The task is to pick from 11 crystals that contain gallium the one whose minimum direct gap is 2.56 eV, to within 0.10 eV. Each candidate in turn is calculated with GLLB-SC, using GPAW. The geometries come from an earlier relaxation with PBEsol.

The candidates and their known mean atomic mass are as follows.

```
candidate         mean atomic mass (u)
Ga2SeS2 (Cc)                        57
AlGa3P4 (Amm2)                      45
Ga2O3 (P3_121)                      37
Ga2InN3 (Cmc2_1)                    49
AlGa3O6 (R3)                        33
Ga2O3 (Ia-3)                        37
MgGa2O4 (Imma)                      33
YGa2N3 (Cm)                         45
Ga5SbAs4 (Imm2)                     77
Y2GaInO6 (P-6m2)                    46
GaInN2 (R-3m)                       53
```

In crystals that contain gallium, a higher mean atomic mass tends to come with a smaller minimum direct gap. Earlier results show this, and it steers the next pick.

1. Starting with Ga2O3 (Ia-3), we obtain 4.74 eV.
2. The value is too high. Next comes GaInN2, whose mean atomic mass is higher, at 53 u. It gives 1.75 eV.
3. With a straight line through the last two results, we expect the target near a mean atomic mass of 49 u. We take Ga2InN3 (49 u) and get 2.06 eV.
4. Since the value is too low, the next candidate has a lower mean atomic mass. That is AlGa3P4, with 45 u. Its result is 2.65 eV.

That matches the target of 2.56 eV. The search ends here.